This example searches 8 crystals that contain niobium for a maximum zone-centre phonon frequency without LO shift of 564.26 cm⁻¹, within 10.00 cm⁻¹. Using VASP 6.6.1 with PBE, we calculate the candidates one by one.

Earlier calculations already give the mean nearest-neighbour distance of each candidate, as listed in the table below.

```
candidate  structure  mean nearest-neighbour distance (Å)
NbVP2           Imm2                                 2.45
NbC        NiAs type                                 2.28
Nb2Mn          P-3m1                                 2.68
Hf3NbO8        P-4m2                                 2.06
Rb2TaNbO6     P4/mmm                                 2.20
Li2NbBiO6        R-3                                 1.99
NbWO4           Cmmm                                 2.01
NbPO5         P4/nmm                                 1.60
```

Since earlier results for crystals that contain niobium show that a larger mean nearest-neighbour distance mostly goes with a lower maximum zone-centre phonon frequency without LO shift, we can use the mean nearest-neighbour distance to guide the choice. For the first candidate, NbPO5, the maximum zone-centre phonon frequency without LO shift is 1125.59 cm⁻¹. Too high. NbC, with a larger mean nearest-neighbour distance of 2.28 Å, comes next. It yields 591.37 cm⁻¹. This is too high, so a crystal with a larger mean nearest-neighbour distance comes next: NbVP2, with 2.45 Å. It gives 389.48 cm⁻¹. After three runs, it is worth taking stock. The rule behind the search, together with the values computed so far, places the wanted mean nearest-neighbour distance between 2.28 Å and 2.45 Å. None of the candidates left to try has a value in that interval, so the search stops at this point. Of the crystals computed, NbC came closest, at 591.37 cm⁻¹.